The work function of films with (10-10) faces that contain copper and the search for a specified value

Among 13 films with (10-10) faces that contain copper, one with a work function within 0.03 eV of 4.59 eV is sought. Calculations are performed with PBE in VASP for a single candidate at a time.

Values of the mean nearest-neighbour distance from earlier calculations are listed below for all candidates.

| candidate | crystal structure | film | mean nearest-neighbour distance (Å) |
|---|---|---|---|
| AlCu(10-10) | R-3m | 4.0 Å | 2.5114 |
| Cu5W(10-10) | P6_322 | 11.7 Å | 2.5326 |
| TiCuSb(10-10) | P6_3/mmc | 7.8 Å | 2.6657 |
| Cu(10-10) | P6_3/mmc | 8.9 Å | 2.5296 |
| Ni3Cu(10-10) | – | 9 Å, Cu at the surface | 2.4757 |
| Cu3AuSn4(10-10) | P-3m1 | 3.7 Å | 2.6141 |
| NiCuTe2(10-10) | – | 7 Å, Te at the surface | 2.5884 |
| CuAuSb2(10-10) | P-3m1 | 7.5 Å | 2.6620 |
| CuSn(10-10) | NiAs type | 14.2 Å | 2.6062 |
| Zn3CuO4(10-10) | – | 11 Å, Cu at the surface | 1.9393 |
| InCuAuSn(10-10) | – | 8 Å, In at the surface | 2.6791 |
| CuAuSn2(10-10) | P-3m1 | 11.2 Å | 2.6914 |
| Al6Co2CuIr3(10-10) | P-3m1 | 7.3 Å | 2.4768 |

Among films with (10-10) faces that contain copper, a larger mean nearest-neighbour distance has in earlier results mostly gone with a smaller work function, and the selection is guided accordingly.

For AlCu(10-10), the first candidate, the work function comes out as 4.44 eV. Since the result is too low, the search moves to a smaller mean nearest-neighbour distance. The candidate Ni3Cu(10-10), whose mean nearest-neighbour distance is 2.4757 Å, gives 4.88 eV. This is too high, so a crystal with a larger mean nearest-neighbour distance is taken next. The choice is Al6Co2CuIr3(10-10), with a mean nearest-neighbour distance of 2.4768 Å, and it gives 4.58 eV. Accordingly, this is the crystal sought, and the search is concluded.